### Among crystals of three elements, a crystal with the wanted minimum direct gap

Which of these 11 crystals of three elements has a minimum direct gap of 4.002 eV, to within 0.100 eV? We work through them one at a time with rSCAN in GPAW 26.7.0. Keep in mind that the geometries were taken from a PBEsol relaxation done beforehand.

The table below lists the mean atomic mass of each candidate, which is already known.

```
candidate        mean atomic mass (u)
Mg6SeS5 (P3m1)                   32.1
ScGa3O6 (Cm)                     35.0
ZrSi5N8 (F-43m)                  24.6
CuAgO (Cmcm)                     62.5
Cu4SO (P-43m)                    50.4
Zn3Te2S (P3m1)                   80.6
Al2InN3 (P3m1)                   35.1
Zn3CdTe4 (Pm)                   102.4
MgCdTe2 (I-42d)                  98.0
SrBrF (P4/nmm)                   62.2
TaCu3S4 (P-43m)                  62.5
```

To pick candidates we lean on earlier results for crystals of three elements: those with a higher mean atomic mass mostly have a smaller minimum direct gap.

First up is Zn3Te2S, with a result of 0.854 eV. Too low. The next candidate is ZrSi5N8, with a lower mean atomic mass of 24.6 u, and it gives 4.050 eV. This is close enough to the target of 4.002 eV, and the search ends with this crystal after two runs.